The question here is at which strain along [0001] under uniaxial stress the band gap of HgZnTe2 (P3m1) reaches 1.426 eV, within 0.005 eV. We answer it with PBE0 calculations in PySCF. Structure relaxation was done in an earlier step, using PBEsol. Only the following settings are available for runs: 0, +0.5, +1 and +1.5 %.

Our first setting is 0 %, which gives 1.490 eV. With the first run at the end of the range already too high, every remaining candidate lies on one side. The workflow picks +0.5 % and obtains 1.457 eV. A linear estimate from the last two runs suggests +0.97 %. The nearest setting on offer is +1 %, and it gives 1.423 eV. That is close enough to 1.426 eV, and the search ends after three runs.